We determine, with PET-MAD-S 1.6 calculations in UPET 0.3.1, the pressure that brings the lattice parameter c of Al2AsP (R3m) to 19.250 Å within 0.008 Å. The available settings are limited to 0, 0.5, 1, 1.5 and 2 GPa.

The first run, at 0 GPa, gives 19.331 Å. So far the value is too high. The next setting, 0.5 GPa, is chosen on the side indicated by the fact that pressure usually shortens the lattice parameters, and it gives 19.288 Å. Drawing a straight line through the last two results gives about 0.94 GPa for the target. We use 1 GPa, the nearest available setting, and obtain 19.246 Å. With this result inside the tolerance, the search is complete after three runs.